**Target strain normal to the plane for Al3SbAs2 (P3m1): a search over biaxial strain in the (0001) plane**

I search for the biaxial strain in the (0001) plane that brings the strain normal to the plane of Al3SbAs2 (P3m1) to -0.245 % ± 0.050 %, calculating with LDA in GPAW. I can run calculations only at the following settings: -1, -0.5, +0.5 and +1 %.

At -1 %, the result is 0.495 %.

The value so far is too high. Since a crystal that is stretched in a plane usually gets thinner across it, I moved to -0.5 %, which gives 0.245 %.

Fitting a straight line to the last two runs, I expect the target near +0.48 %. The run at +0.5 %, the nearest option, gives -0.241 %.

That is within the tolerance, so the search ends here.

Table of runs, in order of execution:

\begin{tabular}{lr}
\hline
strain (\%) & normal strain (\%) \\
\hline
-1 & 0.495 \\
-0.5 & 0.245 \\
0.5 & -0.241 \\
\hline
\end{tabular}